Searching crystals of space group Amm2 for a given density of states near the Fermi level

Which of 9 crystals of space group Amm2 has a density of states near the Fermi level of 0.39 states/eV per atom, within 0.02 states/eV per atom? The density of states near the Fermi level is calculated for one candidate at a time, with PBE in CP2K 2026.2. Before these calculations, all structures were relaxed with LDA. The known values of the mean atomic mass for all candidates are as follows.

```
candidate  mean atomic mass (u)
Mg3Hf3Tl2                   127
TiTaAl4                      56
BaTaNb2O6                    60
TiTaGe2                      94
Mg3Zr3Tl2                    94
FeNiB2                       34
Hf2Ti7                       77
Mg3Sc3Tl2                    77
NbWB2                        75
```

Among crystals of space group Amm2, a higher mean atomic mass mostly goes with a higher density of states near the Fermi level, according to earlier results. The search uses this to choose the next candidate.

1. We start with Mg3Hf3Tl2, which gives 0.59 states/eV per atom.
2. To bring the value down, the search moves to a lower mean atomic mass. With 94 u, TiTaGe2 is chosen, and it gives 0.46 states/eV per atom.
3. Too high. A lower mean atomic mass should help, so Hf2Ti7 (77 u) comes next and yields 0.88 states/eV per atom.
4. Contrary to the rule of thumb, Hf2Ti7 took the value further from the target. The mean atomic mass is clearly not all that counts, and the search continues. Since the value is too high, we turn to FeNiB2, with a lower mean atomic mass of 34 u. The result is 0.39 states/eV per atom.

This crystal meets the target within the tolerance, which ends the search after four runs.